The task is to find, among 13 crystals that contain indium, a crystal whose mean nearest-neighbour distance is 2.79 Å within 0.02 Å. Each candidate is computed in turn with LDA in GPAW 26.7.0.

The candidates, with their known mean atomic mass, are:

| candidate | mean atomic mass (u) |
|---|---|
| AlGa2InP4 (P3m1) | 51 |
| LiIn2Rh (Heusler) | 85 |
| Li2InRh (F-43m) | 58 |
| Al2InAs2P (Imm2) | 58 |
| AlGa4In3As8 (Pm) | 78 |
| InPd (CsCl type) | 111 |
| Ga3InSb4 (P-4m2) | 101 |
| InPt3 (Cu3Au type) | 175 |
| Li2InPt (F-43m) | 81 |
| ScAlInN3 (I4mm) | 38 |
| In4As3P (Amm2) | 89 |
| InGeSbSe4 (I-4m2) | 89 |
| GaInP2 (P3m1) | 62 |

For crystals that contain indium, a higher mean atomic mass mostly goes with a larger mean nearest-neighbour distance, as earlier results show. We use this to choose.

We begin with Ga3InSb4 and obtain 2.65 Å.

As the value falls short of the target, the next candidate should have a higher mean atomic mass. This is InPd, at 111 u, which gives 2.78 Å.

Here we have found the crystal in question, and no further run is needed.